The question: which of 14 crystals that contain indium has a band gap of 0.824 eV, within 0.070 eV? The band gap is calculated with PBE in CP2K, one candidate at a time. These calculations use structures that were relaxed with PBEsol. Each candidate's mean atomic mass is known in advance, as follows:

```
candidate   structure  mean atomic mass (u)
Ga3InO6            Cm                  42.0
AlIn3P4           R3m                  61.9
YGa3In2N6        P3m1                  51.0
Ga4In2Au3       P-3m1                 122.2
ScInO3            R3c                  41.6
InCo3BiS2        R-3m                  80.7
In2AgAu3         C2/m                 154.7
InAlSb2          P3m1                  96.3
AlGaIn2N4        P3m1                  47.8
AlGaIn2S6       P-6m2                  51.9
AlInS3            R3c                  47.6
LiIn2AgSe4        I-4                  82.5
GaIn2P3          Imm2                  65.4
AlIn3As4           Pm                  83.9
```

For crystals that contain indium, mean atomic mass and band gap tend to move in opposite directions. A higher mean atomic mass mostly means a smaller band gap. This trend steers the search. The first candidate is Ga3InO6. Its band gap comes out as 1.862 eV. We are above the target. We pick a crystal with a higher mean atomic mass. That is LiIn2AgSe4, with 82.5 u, and it gives 0.833 eV. The target was 0.824 eV. This crystal meets it, so the search stops here.